Selecting among crystals that contain manganese by net spin moment per atom

The aim here is to find which of 14 crystals that contain manganese has a net spin moment per atom of 1.91 μB within 0.06 μB, calculating the net spin moment per atom with SCAN in VASP for one candidate at a time. The crystal structures used here had been relaxed beforehand with PBE. Earlier calculations give the density of states near the Fermi level of every candidate, and these values are collected in the following table.

| candidate | structure | DOS within 0.2 eV of the Fermi level (states/eV per atom) |
|---|---|---|
| MnSi | P2_13 | 0.299 |
| MnFe2Pd3 | P4/mmm | 0.612 |
| MnFeBi2O6 | R3 | 0.577 |
| Mn2Co3Ni3 | P4mm | 0.611 |
| SrMnPb2 | I4/mmm | 0.502 |
| MnB2 | P6/mmm | 0.377 |
| Mn6AlSn | P-6m2 | 0.668 |
| MnCoCu3Pd3 | P-4m2 | 1.064 |
| MnNi2Pd | I4/mmm | 0.932 |
| MnFeNi3Pd3 | P-4m2 | 0.504 |
| MnFeNi2 | P4/mmm | 0.666 |
| MnFeSb2O6 | R3 | 0.406 |
| MnFe4 | I4/mmm | 0.827 |
| Mn3Co3Ni4 | P4mm | 0.656 |

Earlier results for crystals that contain manganese show that those with a higher density of states near the Fermi level mostly have a larger net spin moment per atom, and this guided the choice of candidates.

For MnFe4, the first candidate, the calculated net spin moment per atom is 2.78 μB.

To bring the value down, the search moves to a lower density of states near the Fermi level and takes MnFeBi2O6 (0.577 states/eV per atom), which gives 0.76 μB.

From a straight line through the last two results, the target should lie at a density of states near the Fermi level of about 0.719 states/eV per atom. Among the remaining crystals, Mn6AlSn, at 0.668 states/eV per atom, is closest and gives 2.31 μB.

A straight line through the last two results puts the target at a density of states near the Fermi level of about 0.645 states/eV per atom. Of the candidates left, Mn3Co3Ni4 comes nearest, at 0.656 states/eV per atom, and it gives 1.87 μB.

This is the crystal that was sought, and the search ends here.